## Identification among crystals that contain germanium of a crystal with a given band gap

The aim is to identify, among 12 crystals that contain germanium, one whose band gap equals 1.94 eV within 0.10 eV. Each candidate is calculated separately in VASP using MVS. All structures used here were previously relaxed with r2SCAN. Each candidate is listed below with its previously known mean atomic mass.

```
candidate   structure  mean atomic mass (u)
Si3Ge4Sn          R3m                 61.69
Si3Ge4C           R3m                 48.35
GeSn3O8          C2/m                 46.40
ZnGeO3            R3c                 37.20
NiGe2        fluorite                 67.98
Si3Ge4Pb          R3m                 72.75
TaMoSi2Ge2       Amm2                 79.72
NiGe             Pnma                 65.66
CdGeN2          I-42d                 53.26
Si2GeSn3N8         Cm                 42.64
CdGeP2          I-42d                 61.75
GeO2           P3_221                 34.88
```

Earlier results for crystals that contain germanium show that those with a higher mean atomic mass mostly have a smaller band gap. This trend guides the choice of the next candidate. For the first candidate, GeO2, the calculation yields 4.70 eV. Too high, so Si3Ge4Sn is tried next, with a higher mean atomic mass of 61.69 u. Its result is 0.46 eV. Linear estimation from the two latest results points to a mean atomic mass near 52.33 u. The remaining candidate closest to this is CdGeN2 (53.26 u), for which the result is 1.59 eV. A linear estimate from the two most recent results places the target near a mean atomic mass of 50.65 u. The closest remaining candidate is Si3Ge4C (48.35 u), which yields 0.00 eV. The result for Si3Ge4C runs against the expected trend, moving away from the target. The mean atomic mass therefore offers only partial guidance, and the search continues. With the value too low, ZnGeO3 is chosen next for its lower mean atomic mass of 37.20 u. The calculation returns 2.92 eV. The straight line defined by the last two results meets the target at a mean atomic mass of approximately 40.94 u. The next calculation is therefore for Si2GeSn3N8, whose mean atomic mass of 42.64 u is the closest available, and it gives 2.01 eV. This lies within the tolerance around the target of 1.94 eV, so this crystal is the one sought. The search required six runs.